For GaAlN2 (Pmc2_1) we set out to find the strain along [010] under uniaxial stress at which its volume per atom reaches 10.832 Å³, within 0.010 Å³, by calculation with PBEsol in the unnamed code. Only the settings -3, -2, -1 and 0 % were available for runs, and no values between them have been computed.

At 0 %, the first calculation returned 10.917 Å³. The value obtained so far was too high, and since stretching a crystal usually gives it more volume, the search moved to -1 %, which gave 10.862 Å³.

A linear estimate from the latest two points places the target at roughly -1.5 %, and the run at the nearest setting, -2 %, returned 10.807 Å³. The search ended without a setting that meets the tolerance. The target of 10.832 Å³ lies between the results for the neighbouring settings -2 % and -1 %, but neither comes close enough, and the nearer of the two is -2 % with 10.807 Å³. A straight line between the two results reaches the target at about -1.5 %.